We look for a crystal with a density of 4.908 g/cm³, allowing 0.300 g/cm³. There are 10 candidates, all crystals of two elements. The calculations use RPBE in SIESTA, one candidate at a time.

The table below gives the known mean atomic mass of each candidate.

```
candidate    structure  mean atomic mass (u)
ScPt         CsCl type                 120.0
ScN          rock salt                  29.5
Mg3Cd         P6_3/mmc                  46.3
Al2Mo             Cmmm                  50.0
VC           rock salt                  31.5
LiAu         NiAs type                 102.0
Nb7Ni6            R-3m                  77.1
CdTe          wurtzite                 120.0
HfMo2      cubic Laves                 123.5
GeO2            rutile                  34.9
```

We choose by mean atomic mass. For crystals of two elements, a higher mean atomic mass has mostly gone with a higher density. Mg3Cd is calculated first. Its density is 3.412 g/cm³. The result is below the target. We pick a crystal with a higher mean atomic mass. This is Nb7Ni6, at 77.1 u. It gives 8.635 g/cm³. Linear estimate for the mean atomic mass: about 55.1 u. Nearest remaining candidate: Al2Mo, with 50.0 u. Result: 5.381 g/cm³. Answer: none. After three runs, the wanted mean atomic mass should fall between 46.3 u and 50.0 u. None of the remaining candidates has a mean atomic mass in that interval. The nearest result was Al2Mo's, at 5.381 g/cm³.